Using PET-OMat-S in UPET, we look for the strain along [010] under uniaxial stress at which the mean nearest-neighbour distance of RbAgAu6S4 (Cm) equals 2.429 Å to within 0.001 Å. The choice is limited to -2, -1, 0, +1 and +2 %. Runs at other settings are not possible.

At 0 %, the first calculation gives 2.441 Å. The result so far is too high, and stretching a crystal usually moves its atoms apart. On that basis the search continues with -1 %, which returns 2.436 Å. Drawing a straight line through the last two results, we expect the target at about -2.4 %. The nearest setting we can use is -2 %, and it gives 2.429 Å. Since this is within the tolerance, we stop here.